In this example we search for a value of the biaxial strain in the (0001) plane. At that value, the strain normal to the plane of TaNbCN (P3m1) should be -1.043 %, give or take 0.100 %. We use PET-MAD-S 1.6 in UPET for every run. Keep in mind that only a few settings are available. They are -2.4, -1.2, +1.2 and +2.4 %.

Let us start with -2.4 %. The result is 0.861 %.

The current value is too high. Here the physics helps, since a crystal that is stretched in a plane usually gets thinner across it. The next setting is therefore +1.2 %. It gives -0.540 %.

A linear estimate from the last two runs points to about +2.5 %. We cannot use that exact value. The closest setting is +2.4 %, and it gives -1.085 %.

This is within the tolerance. So the search stops here.